Which pressure brings the density of Os (hcp) to 22.93 g/cm³? We accept anything within 0.03 g/cm³. To find out, we run PBEsol in VASP. There are runs at 0, 1.5, 3 and 6 GPa. Those are the only settings we can use.

The first run is at 1.5 GPa. It gives 22.79 g/cm³.

Right now we are too low. From physics, pressure raises the density. So the next run should use 6 GPa. That run gives 23.02 g/cm³.

Draw a straight line through the last two runs. It hits the target at about 4.2 GPa. The nearest setting we can use is 3 GPa, and it gives 22.87 g/cm³.

The target 22.93 g/cm³ is between two neighbouring settings, 3 GPa and 6 GPa. Each result is outside the tolerance. The closer of the two is 3 GPa, which gives 22.87 g/cm³. If we connect the two results with a straight line, it reaches the target at about 4.2 GPa.